For CoTe (NiAs type), the density of states at the Fermi level depends on the biaxial strain in the (0001) plane. Runs with r2SCAN+SOC in the unnamed code are used to find where it equals 0.725 states/eV per atom, within 0.006 states/eV per atom. Only the settings -1.5, -0.75, 0, +0.75 and +1.5 % can be computed.

The first run, at 0 %, gives 0.660 states/eV per atom. The result lies below the target. A single run cannot reveal the trend, so the next run is at -0.75 %. The value there is 0.632 states/eV per atom. A straight line through the last two runs reaches the target at about +1.74 %. The nearest available setting is +1.5 %, and it gives 0.727 states/eV per atom. The tolerance is satisfied. The search therefore ends.